Which biaxial strain in the (001) plane yields the wanted isotopically pure lattice thermal conductivity at 300 K for Sr2ZnN2 (I4/mmm)

At what biaxial strain in the (001) plane does Sr2ZnN2 (I4/mmm) have an isotopically pure lattice thermal conductivity at 300 K of 5.8 W/(m K), within 0.1 W/(m K)? PBEsol runs in VASP 6.6.1 are used to find out. The available settings are 0, +0.75, +1.5 and +2.25 %, and nothing in between can be run.

At 0 %, the first result is 6.6 W/(m K). Already at an end of the range, the first run gave a value that is too high. That leaves settings on one side only. Next is +1.5 %, which gives 5.1 W/(m K). A straight line through the last two runs reaches the target near +0.80 %. The nearest available setting is +0.75 %, which gives 5.8 W/(m K). Close enough to 5.8 W/(m K). The search stops after three runs.